For Mg2Cd4Te3Se3 (P3m1), we search for the strain along [11-20] under uniaxial stress that gives a volume per atom of 30.29 Å³, within 0.01 Å³. Each run uses PBEsol in GPAW. We can run the calculations only at -2.4, -1.6, -0.8 and 0 %.

We start at 0 % and get 30.45 Å³. With the value too high, we turn to -1.6 %, because stretching a crystal usually gives it more volume. This run gives 30.29 Å³. With this result inside the tolerance, the search is complete.